The question here is at which biaxial strain in its plane the mean nearest-neighbour distance of W3MoSe6S2 (single layer) reaches 2.4711 Å, within 0.0020 Å. We answer it with Stillinger-Weber calculations in LAMMPS 22 Jul 2025. Keep in mind that calculations can be run only at -1, 0, +1 and +2 %, so the answer has to be one of these settings.

We start at 0 % and obtain 2.4584 Å. The result so far is too low, and stretching a crystal usually moves its atoms apart. On that basis the search continues with +1 %, which returns 2.4721 Å. That is close enough to the target of 2.4711 Å, and the search stops after two runs. An interpolation between the runs suggests that exactly 2.4711 Å lies at about +0.93 %.